# Finding the pressure at which CoPdPtSi3 (P4mm) reaches a target volume per atom

The volume per atom of CoPdPtSi3 (P4mm) depends on the pressure. Using PET-OMat-S in UPET, we search for the setting that brings it to 12.0 Å³, within 0.1 Å³. Calculations can be carried out only at the following settings: 0, 5, 10, 15 and 20 GPa.

At 0 GPa, the calculation yields 13.2 Å³. The value obtained so far is too high. Since pressure lowers the volume per atom, the next run uses 10 GPa, which gives 12.5 Å³. The last two runs suggest, by a linear estimate, a setting of about 17.1 GPa. The closest one available is 15 GPa, and it yields 12.3 Å³. According to a straight line through the last two points, the target lies at roughly 22.5 GPa. At 20 GPa, the nearest available setting, the value is 12.0 Å³. This result lies within the tolerance of the target, and the search ends here.